Which of these 9 crystals that contain lead has a minimum direct gap of 2.3 eV, within 0.1 eV? We'll check them one by one, using PBEsol in Quantum ESPRESSO 7.5.

Here is what earlier calculations give for the volume per atom of each candidate.

| candidate | volume per atom (Å³) |
|---|---|
| Y2TiPbO6 (R32) | 14.6 |
| LaTiAlPbO6 (P4_2/mmc) | 11.4 |
| Ge4PbO9 (C2) | 12.8 |
| ZrPbSeO2 (P4/mmm) | 18.6 |
| ZnPbSe2 (P3m1) | 28.9 |
| PbZrO3 (Pbam) | 14.1 |
| Al2PbTe4 (I422) | 30.9 |
| MgPbSeS (P3m1) | 30.0 |
| CsKPb2I6 (P4/mmm) | 48.8 |

For crystals that contain lead, a larger volume per atom mostly goes with a smaller minimum direct gap. That is what earlier results show. So it guides our choice.

1. Let's begin with MgPbSeS. We get 1.7 eV.
2. That's below the target. We go for a smaller volume per atom: ZrPbSeO2, with 18.6 Å³. Result: 1.0 eV.
3. The result for ZrPbSeO2 moved away from the target. That goes against the rule of thumb. So the volume per atom isn't all that counts. We keep going. We are below the target, so we go to LaTiAlPbO6, whose volume per atom of 11.4 Å³ is smaller. This gives 2.3 eV.

So this is the crystal we were looking for.